A value of the share of In replaced by Al is looked for at which the lattice parameter a of InCuO2 (R-3m) lies within 0.020 Å of 3.362 Å. The calculations are done in MACE with MACE-MPA-0. The choice of settings is limited, since a run can be set up only at 0, 33.3, 66.7 and 100 %.

At 100 %, the first run gives 2.897 Å. A value that is too low was found at the first setting, which lies at the edge of the available range. All remaining candidates are on one side of it. 66.7 % is therefore chosen, and the result is 3.050 Å.

The last step went in the right direction but not far enough. The next run is therefore made further on, at 33.3 %, and gives 3.211 Å. From the last two runs, a straight line gives about 2 % for the target. The closest available setting, 0 %, is chosen, and 3.365 Å is found. This is within the tolerance, so the search is complete.